Calculations with PET-OMAD-S in UPET are performed on one candidate at a time to find which of 9 crystals that contain mercury has an elastic constant C13 of 44.5 GPa, within 0.6 GPa.

For each candidate, the mean nearest-neighbour distance obtained in earlier calculations is given in the table below.

| candidate | structure | mean nearest-neighbour distance (Å) |
|---|---|---|
| HgGeAsN | P3m1 | 2.097 |
| HgAs2O6 | P-31m | 1.924 |
| Hg3Te2S | P3m1 | 2.680 |
| HgSiSb2 | R3m | 2.630 |
| ZnHgSe2 | R3m | 2.495 |
| Zn3HgTe2S2 | P3m1 | 2.455 |
| MgZn3HgS5 | R3m | 2.351 |
| Zn4HgTe5 | R3m | 2.646 |
| HgSnTeS | R3m | 2.714 |

In earlier results for crystals that contain mercury, crystals with a larger mean nearest-neighbour distance were mostly found to have a lower elastic constant C13, and this was taken into account in choosing the next candidate.

1. A value of 36.1 GPa is found for the first candidate, Zn3HgTe2S2.
2. The value is too low, and MgZn3HgS5, having a smaller mean nearest-neighbour distance of 2.351 Å, is therefore examined. It gives 44.2 GPa.

This crystal meets the target within the tolerance and is thus the one being looked for.